The biaxial strain in the (001) plane required for Fe2Co2NiPt (Amm2) to have a mean nearest-neighbour distance of 2.437 Å, within a tolerance of 0.001 Å, is found through a series of EAM calculations in LAMMPS. Calculations are available only at the settings -1, 0, +1 and +2 %.

Starting at +2 %, the calculation returns 2.454 Å. It is known that stretching a crystal usually moves its atoms apart. As the result so far is too high, the search moves to +1 %, where the value is 2.448 Å.

A straight line through the last two runs reaches the target at about -0.8 %. The nearest available setting is -1 %, which gives 2.437 Å. With the result inside the tolerance, the search is complete after three runs.